Using SevenNet-0 in SevenNet, we calculate the lattice parameter a of AlAs (rock salt) at several values of the share of As replaced by P until it reaches 5.0563 Å, within 0.0100 Å. Here the available settings are 0, 25, 50, 75 and 100 %, and results exist for no others.

A first calculation at 25 % yields 5.2468 Å.

Since the result is too high and a single point gives no direction, a second run at 50 % is needed. It yields 5.1943 Å.

The last step went the right way but not far enough, so the next run is at 75 %, further on. It gives 5.1343 Å.

We are closer but not yet there, so the next run goes further, to 100 %, and gives 5.0616 Å.

Since this lies within the tolerance of the target value, we stop here, having made four runs in total.